This search looks for the pressure at which the band gap of SrBi2O6 (P-31m) comes to 1.58 eV, within 0.01 eV, using MS-PBEl in VASP. Our setup supports runs at 0, 2.5, 5 and 7.5 GPa only.

We start at 5 GPa and obtain 1.63 eV. Too high, and with only one run the right direction is unclear, so we probe 0 GPa, which returns 1.51 eV. From a linear estimate on the last two points, the target lies at about 2.9 GPa. The run at the nearest setting, 2.5 GPa, gives 1.58 eV. This lies within the tolerance of the target, so the search ends here.